## Biaxial strain in the (0001) plane required for a target density in Zr2GaNi8Ag (R3m)

This search finds the biaxial strain in the (0001) plane for which Zr2GaNi8Ag (R3m) reaches a density of 8.977 g/cm³, with a tolerance of 0.020 g/cm³. Runs use PBE in VASP 6.6.1. The available settings are limited to -3, -2, -1 and 0 %. No other values can be run.

The first run, at 0 %, gives 8.675 g/cm³.

The current value is too low, and stretching a crystal usually lowers its density. The search therefore moves to -2 %. The result there is 8.882 g/cm³.

A linear estimate from the last two runs puts the target at about -2.9 %. The run at -3 %, the closest setting, gives 8.982 g/cm³.

This is close enough to 8.977 g/cm³. The search is complete.